Using PBEsol in the unnamed plane-wave code, we looked for the share of Si replaced by Ge at which the lattice parameter a of SiO2 (P4_12_12) comes to 4.994 Å, allowing a deviation of 0.002 Å. The available runs are restricted to 0, 25, 50, 75 and 100 %, and intermediate settings were not computed.

At 100 %, the starting point, the result is 4.983 Å. With the first run at an extreme setting giving too low a value, there was only one way to go, and 50 % was run next, giving 4.998 Å. A linear estimate from the last two runs points to about 63 %. We used 75 %, as near to this as possible, and found 4.994 Å. With this the target of 4.994 Å is met within the tolerance, and the search is complete.